## Finding the right isotropic strain for a chosen width of the top valence band in KZnF3 (cubic perovskite)

The question here is which isotropic strain brings the width of the top valence band of KZnF3 (cubic perovskite) to 1.93 eV, within 0.03 eV. We answer it with PBEsol calculations in the unnamed plane-wave code. Results can be obtained for -3, -2.4, -1.8, -1.2, -0.6 and 0 % and nothing in between.

To begin with, a run at 0 % gives 1.82 eV.

The opening run sat at one end of the range of settings, and its value was too low. With only one direction left to explore, we move to -1.2 %, which produces 2.03 eV.

The last two runs, joined by a straight line, reach the target at roughly -0.63 %. So the next run is at -0.6 %, the nearest setting available, giving 1.92 eV.

This is close enough to the target of 1.93 eV, and the search stops.